Finding the pressure that gives GaSb (zinc blende) a set elastic constant C12

We want the pressure at which the elastic constant C12 of GaSb (zinc blende) reaches 37 GPa, within 1 GPa. PBEsol calculations in VASP 6.6.1 answer this. The runs exist for 0, 1, 2, 3 and 4 GPa, and for no other settings.

The search starts at 2 GPa, with a result of 46 GPa.

The value is too high. One run does not show which way to go, so we try 4 GPa. It gives 56 GPa.

The last two runs give a linear estimate of about 0.2 GPa. We choose 0 GPa, the closest setting, and find 37 GPa.

We are within the tolerance now, and the search stops after three runs.